We look for the biaxial strain in the (0001) plane that brings the minimum direct gap of SrCeO3 (P3m1) to 2.04 eV, within 0.01 eV, using PBEsol calculations in FLEUR. We take the structures as relaxed with PBE and do not relax them again. Only the settings -3, -2, -1 and 0 % are available for calculation.

A first calculation at 0 % yields 1.95 eV.
The search starts at an extreme setting, and the value there is too low. That leaves only one direction to go. Setting -2 % comes next and yields 2.04 eV.
That meets the target of 2.04 eV within the tolerance, so no further runs are needed.